Crystals of space group P4/mmm that contain lead: a search on formation energy

Target: a formation energy of -0.33 eV/atom, within 0.08 eV/atom. The candidates are 10 crystals of space group P4/mmm that contain lead. We run PBEsol calculations in GPAW, one crystal after another.

The table below gives the known mean atomic mass of each candidate.

| candidate | mean atomic mass (u) |
|---|---|
| SrZrSnPbO6 | 60.1 |
| CsAgPb2Br6 | 113.5 |
| ZnPbBi2 | 172.6 |
| HgPbSe2 | 141.4 |
| Sc2CoPb | 89.0 |
| ZrTi2PbO6 | 49.0 |
| SrTiSnPbO6 | 55.7 |
| SrHfSnPbO6 | 68.8 |
| NaPbO2 | 65.5 |
| Ti2SnPbS6 | 61.4 |

We pick candidates using earlier results for crystals of space group P4/mmm that contain lead. In that group, mean atomic masses and formation energies mostly rise together. Candidate 1 is SrZrSnPbO6. It gives -2.40 eV/atom. The value falls short. ZnPbBi2 has a higher mean atomic mass, namely 172.6 u. We calculate it and get 0.14 eV/atom. The last two results suggest, by a straight line, a mean atomic mass of about 151.8 u. Among those left, HgPbSe2 is nearest with 141.4 u. It yields -0.30 eV/atom. This is the crystal the search was after. It took three runs to find it.